For Li3SbS3 (R-3), the share of S replaced by Se is adjusted until the lattice parameter c comes to 20.2377 Å, within 0.0300 Å. The lattice parameter c is calculated with PET-OMat-S in UPET 0.3.1. Runs are available only at 0, 16.7, 50, 83.3 and 100 %.

Run one is at 0 % and gives 19.7707 Å. The starting setting was the most extreme one available. Its value fell short of the target. Settings on the far side do not exist, so the search moved the other way. With 50 %, the value is 20.0744 Å. From a straight line through the last two runs, the target lies at about 77 %. At 83.3 %, the nearest setting, the result is 20.2359 Å. The target of 20.2377 Å is reached within the tolerance. The search ends here after three runs.